## Finding a crystal with a specified formation energy among crystals of space group Cmm2

Among 11 crystals of space group Cmm2, we seek one with a formation energy of -2.077 eV/atom within 0.100 eV/atom. The calculations use PBEsol as implemented in GPAW 26.7.0, one candidate at a time.

The table below lists the known mean atomic mass of each candidate.

```json
[
  {"candidate": "Ba2SrZr3O9", "mean atomic mass (u)": 52.00},
  {"candidate": "Al5Cu4Pt3", "mean atomic mass (u)": 81.19},
  {"candidate": "Ti2SnPb3O9", "mean atomic mass (u)": 65.34},
  {"candidate": "YScAg2S4", "mean atomic mass (u)": 59.73},
  {"candidate": "TaCu3Te2Se2", "mean atomic mass (u)": 98.09},
  {"candidate": "ZrTi2GeO8", "mean atomic mass (u)": 32.30},
  {"candidate": "LaGa4In2", "mean atomic mass (u)": 92.49},
  {"candidate": "Li3TaTe2Se2", "mean atomic mass (u)": 76.86},
  {"candidate": "Ta2NbW3", "mean atomic mass (u)": 167.72},
  {"candidate": "Al5Cu4Ir3", "mean atomic mass (u)": 80.48},
  {"candidate": "Nb2Cd3Sb2P2", "mean atomic mass (u)": 92.06}
]
```

Earlier results for crystals of space group Cmm2 show that a higher mean atomic mass mostly goes with a higher formation energy. This trend guides the choice of candidates.

1. The first candidate is Al5Cu4Pt3. Its formation energy comes out as -0.261 eV/atom.
2. The value lies above the target, so we move to a lower mean atomic mass. ZrTi2GeO8 has 32.30 u and gives -2.810 eV/atom.
3. By a linear estimate, the target corresponds to a mean atomic mass of about 46.36 u. Ba2SrZr3O9, at 52.00 u, is the nearest remaining choice. It yields -3.368 eV/atom.
4. Ba2SrZr3O9 departs from the expected trend. Its result lies further from the target. Other factors besides the mean atomic mass must matter. Since the value is below the target, we try Li3TaTe2Se2, with a higher mean atomic mass of 76.86 u. This gives -0.778 eV/atom.
5. Fitting a straight line to the last two results gives a mean atomic mass of about 64.39 u. Of the candidates left, Ti2SnPb3O9 lies closest with 65.34 u. The calculation returns -2.063 eV/atom.

This lies within the tolerance, so this crystal is the one looked for.